A target band gap among sheets that contain platinum

The search covers 14 sheets that contain platinum for a band gap of 1.30 eV, within 0.05 eV. Each candidate is run separately with PBE+D3(BJ) in VASP.

The table lists the mean nearest-neighbour distance of each candidate, as known from earlier calculations.

| candidate | form | mean nearest-neighbour distance (Å) |
|---|---|---|
| Pt4TeSe4S3 | single layer | 2.459 |
| PtS2 | turned 180°, S over S | 2.389 |
| TaPtAs2Br2 | 2 layers | 2.590 |
| TiPt2Se4S2 | 2 layers | 2.440 |
| PtSnSe3S | single layer | 2.502 |
| PdPtAsI | 3 layers | 2.558 |
| Pt4TeSe7 | 2 layers | 2.536 |
| Pt5Se8S2 | single layer | 2.472 |
| PtSe2 | parallel, Se over Se | 2.516 |
| Pt3SnS8 | single layer | 2.410 |
| Pt3Te2 | 2 layers | 2.645 |
| Pt3Se5S | 3 layers | 2.472 |
| HfPtSe2S2 | 2 layers | 2.476 |
| NbPtSnS6 | single layer | 2.430 |

Earlier results for sheets that contain platinum show that a larger mean nearest-neighbour distance mostly goes with a smaller band gap, which guides the choice.

The search starts with PtSnSe3S, which gives 0.76 eV.

The result is too low. Next comes NbPtSnS6, whose mean nearest-neighbour distance is smaller (2.430 Å). It gives 0.00 eV.

Against the rule of thumb, NbPtSnS6 lands further from the target. The mean nearest-neighbour distance alone does not decide the result, and the search continues. Since the result falls short of the target, the next candidate is chosen with a smaller mean nearest-neighbour distance. This is PtS2, with a mean nearest-neighbour distance of 2.389 Å, and its calculation yields 1.38 eV.

From the last two results, a straight line points to a mean nearest-neighbour distance near 2.391 Å. Pt3SnS8 is nearest among those left, with 2.410 Å, and gives 1.34 eV.

This crystal fits the target, so the search stops here.